The question addressed is which of 8 crystals of three elements has a band gap of 0.880 eV, within 0.070 eV. The band gap is calculated one candidate at a time with LDA (VWN) in FLEUR. Relaxation of the crystal structures was carried out earlier with HSE06.

Each candidate is listed below with its mean atomic mass, which was known beforehand.

| candidate | mean atomic mass (u) |
|---|---|
| CuScO2 (R-3m) | 35 |
| Mg5ZnTe6 (P-31m) | 79 |
| Bi2SO2 (Pnnm) | 96 |
| MgSiAs2 (I-42d) | 51 |
| ScInS2 (R3m) | 56 |
| ScAuO2 (P6_3/mmc) | 68 |
| SrSnO3 (cubic perovskite) | 51 |
| NaNbO3 (cubic perovskite) | 33 |

Earlier results for crystals of three elements show that those with a higher mean atomic mass mostly have a smaller band gap. This trend is used to guide the choice of candidates.

A first calculation was made for ScAuO2, giving 1.909 eV.

Since the result was too high, Bi2SO2 was chosen next for its higher mean atomic mass of 96 u. A value of 0.833 eV was obtained.

The target of 0.880 eV is met by this crystal, so the search is ended here.